The strain along [001] under uniaxial stress is sought at which Si5Ge3Sn2 (Cm) has a volume per atom of 23.502 Å³, to within 0.020 Å³. The volume per atom is calculated with PBEsol using GPAW. Runs can be performed at -1.5, -0.75, 0, +0.75 and +1.5 %, and at no other setting.

Run 1 is made at 0 % and gives 23.321 Å³. It is known that stretching a crystal usually gives it more volume. As the value was too low, the search moved to +1.5 %, and the result was 23.543 Å³. Between 0 % and +1.5 %, where the target lies, the next run is made at +0.75 %. It gives 23.430 Å³. The target of 23.502 Å³ falls between the results for +0.75 % and +1.5 %, which are neighbouring settings. Both results miss it by more than the tolerance. The nearest is +1.5 %, which gives 23.543 Å³. On a straight line between the two, the target corresponds to roughly +1.23 %.